# Finding a crystal with a chosen linear thermal expansion coefficient at 300 K among crystals that contain calcium

Which of 11 crystals that contain calcium had a linear thermal expansion coefficient at 300 K of 21.82 ×10⁻⁶/K, within 0.40 ×10⁻⁶/K? To find out, we calculated the linear thermal expansion coefficient at 300 K of one candidate at a time, using PET-OMAD-S in UPET. Before starting, we collected the bulk modulus of every candidate from earlier calculations, as shown in the following table.

\begin{tabular}{lr}
\hline
candidate & bulk modulus (GPa) \\
\hline
CaI2 (Pnnm) & 17.57 \\
NaCaP (P-62m) & 43.01 \\
CaMgS2 (P4/mmm) & 66.69 \\
Ca3MgS4 (Pm-3m) & 61.34 \\
Ca2Pb (antifluorite) & 26.76 \\
CaMgC2O6 (R-3) & 92.98 \\
CaF2 (fluorite) & 82.74 \\
CaGaSiH (P3m1) & 55.86 \\
CaAuSb (half-Heusler) & 61.70 \\
CaGe2 (R-3m) & 52.33 \\
CaMg3S4 (Pm-3m) & 75.10 \\
\hline
\end{tabular}

Our choice was guided by earlier results for crystals that contain calcium. In those, a higher bulk modulus had mostly come with a smaller linear thermal expansion coefficient at 300 K. As the first candidate we took CaMg3S4. The result was 16.47 ×10⁻⁶/K. This was too low, so next we chose a crystal with a lower bulk modulus: CaGaSiH, whose bulk modulus is 55.86 GPa. It gave 18.91 ×10⁻⁶/K. We drew a straight line through the last two results. It reached the target at a bulk modulus of about 32.91 GPa, so we took Ca2Pb, the closest remaining candidate at 26.76 GPa. It gave 31.64 ×10⁻⁶/K. The last two results defined a straight line, which met the target at a bulk modulus of about 49.21 GPa. We chose CaGe2 (52.33 GPa) as the closest match and obtained 12.94 ×10⁻⁶/K. From a linear estimate through the last two points, the target lay near a bulk modulus of 40.19 GPa. The nearest candidate left was NaCaP, with 43.01 GPa. Its result was 21.68 ×10⁻⁶/K. This crystal met the target of 21.82 ×10⁻⁶/K within the tolerance, so we stopped.